I search for the biaxial strain in the (001) plane that brings the volume per atom of SiGe2SnO8 (P-1) to 10.09 Å³ ± 0.01 Å³, calculating with SevenNet-0 in SevenNet 0.13.0. The settings I can compute are limited to -0.5, 0, +0.5 and +1 %.

Run one, at 0 %: 9.96 Å³. The value so far is too low. Since stretching a crystal usually gives it more volume, I moved to +0.5 %, which gives 10.02 Å³. A straight line through the last two runs reaches the target at about +1.08 %. The nearest available setting is +1 %, which gives 10.09 Å³. That is within the tolerance, so the search ends here.